Which of 11 crystals of three elements has a minimum direct gap of 5.856 eV, within 0.200 eV? The minimum direct gap is calculated with r2SCAN in the unnamed plane-wave code, one candidate at a time. The following table gives the mean nearest-neighbour distance for every candidate, taken from earlier calculations.

<table>
<tr><th>candidate</th><th>structure</th><th>mean nearest-neighbour distance (Å)</th></tr>
<tr><td>ScGaO3</td><td>R-3</td><td>1.966</td></tr>
<tr><td>Al5Sb2As3</td><td>Imm2</td><td>2.499</td></tr>
<tr><td>ThCN</td><td>C2/m</td><td>1.992</td></tr>
<tr><td>Zn3CdO4</td><td>R3m</td><td>1.983</td></tr>
<tr><td>La2Ti2O7</td><td>Cmc2_1</td><td>1.975</td></tr>
<tr><td>LaInSe3</td><td>Pnma</td><td>2.771</td></tr>
<tr><td>Mg2SiO4</td><td>spinel</td><td>1.778</td></tr>
<tr><td>ZnHgSe2</td><td>Pmn2_1</td><td>2.501</td></tr>
<tr><td>MgHgS2</td><td>Cm</td><td>2.477</td></tr>
<tr><td>Ga7As6P</td><td>R3m</td><td>2.431</td></tr>
<tr><td>Pb5Te3Se2</td><td>R-3m</td><td>3.181</td></tr>
</table>

The choice of candidates is guided by a trend seen in earlier results for crystals of three elements, in which a larger mean nearest-neighbour distance is mostly accompanied by a smaller minimum direct gap.

Calculated first, Zn3CdO4 has a minimum direct gap of 0.535 eV. With the value below the target, Mg2SiO4 is chosen for its smaller mean nearest-neighbour distance of 1.778 Å. Its result is 5.966 eV. With this value close to 5.856 eV, the search has found its crystal after two runs.